Biaxial strain in the (0001) plane as a means of adjusting the volume per atom of Hf2CN4 (P-3m1)

We sought the biaxial strain in the (0001) plane at which the volume per atom of Hf2CN4 (P-3m1) reaches 12.22 Å³, within 0.02 Å³, using PBEsol calculations in VASP. Calculations are available only at 0, +1, +2 and +3 %.

We started at 0 % and obtained 12.05 Å³.

So far the result is too low. It is known that stretching a crystal usually gives it more volume. The search therefore moves to +2 %. There the value is 12.37 Å³.

A linear estimate from the last two runs places the target near +1.1 %. We used the nearest available setting, +1 %, and obtained 12.21 Å³.

This meets the tolerance. In total, the search required three runs.